**Which of the crystals of space group C222 has the wanted electronic permittivity**

We look for a crystal among 14 crystals of space group C222 whose electronic permittivity is 6.054, to within 0.100. Candidates are calculated one by one with PBEsol in VASP. We already have the minimum direct gap of every candidate from earlier calculations. These values are:

```
candidate  minimum direct gap (eV)
HfTi3O8                       2.27
TiGe2O6                       4.17
Hf2CO6                        4.59
Si2SnO6                       3.28
ZrHfTi2O8                     2.24
HfSn3O8                       2.48
Ti2SnO6                       3.54
ZrHf2TiO8                     3.00
TiSi2O6                       4.26
Zr2HfTiO8                     3.01
Hf3TiO8                       3.05
Zr3HfO8                       4.02
ZrHf2O6                       4.67
Ti3GeO8                       2.42
```

We rely on a trend seen in earlier results for crystals of space group C222. Those with a larger minimum direct gap mostly have a lower electronic permittivity.

For the first candidate, Hf2CO6, the electronic permittivity comes out as 2.908. Since the value falls short of the target, Ti3GeO8 was taken next because of its smaller minimum direct gap of 2.42 eV. The result is 5.995. That matches the target of 6.054, so this crystal is the one sought.